### Ti2N (rutile): tuning the uniaxial stress through the strain along [110] under uniaxial stress

For Ti2N (rutile), the uniaxial stress depends on the strain along [110] under uniaxial stress. The aim is a uniaxial stress of -6.436 GPa, within 0.600 GPa. We calculate it with PBEsol in the unnamed plane-wave code. Runs are possible at -1.5, -0.75, +0.75 and +1.5 %, and at no other setting.

The search starts at +0.75 %, which gives 2.877 GPa.
The current value is too high. We recall that more stretching needs more tensile stress. This points to -0.75 % as the next setting, and the calculation gives -3.022 GPa.
On a linear estimate, the target lies at about -1.62 %. The nearest setting we can use is -1.5 %. There the value is -6.187 GPa.
The target of -6.436 GPa is thus met. The search required three runs.